We searched among 11 crystals of two elements for one with a mean nearest-neighbour distance of 2.31 Å, within 0.05 Å, calculating the mean nearest-neighbour distance with r2SCAN+rVV10 in the unnamed plane-wave code for one candidate at a time. For all candidates, the mean atomic mass is available in advance and is summarized below.

| candidate | mean atomic mass (u) |
|---|---|
| ZrAg (P4/nmm) | 99.55 |
| WO2 (P6_3/mmc) | 71.95 |
| Si3N4 (I-43d) | 20.04 |
| NiSn (Pnma) | 88.70 |
| BiI (P6_3/mmc) | 167.94 |
| BaSi2 (P4_332) | 64.50 |
| Ti2In5 (P4/mbm) | 95.69 |
| BaO2 (I4/mmm) | 56.44 |
| MoO3 (Cmcm) | 35.99 |
| TiSe (NiAs type) | 63.42 |
| MoTe2 (CdI2 type) | 117.05 |

The choice of candidates was guided by earlier results for crystals of two elements, in which a higher mean atomic mass mostly goes together with a larger mean nearest-neighbour distance.

The first candidate, WO2, gives a mean nearest-neighbour distance of 2.03 Å.

The value falls short of the target, and we therefore selected Ti2In5, whose mean atomic mass of 95.69 u is higher. Its calculation gives 2.96 Å.

A straight line through the last two results puts the target at a mean atomic mass of about 79.10 u. Of the candidates left, NiSn comes nearest, with 88.70 u. It gives 2.51 Å.

The search does not yield a crystal with the desired properties. On the basis of the results already in hand and the rule that directed the choice of candidates, such a crystal would have a mean atomic mass from 71.95 u to 88.70 u, but none of the untried candidates lies in this range. The nearest approach to it came from NiSn, with 2.51 Å.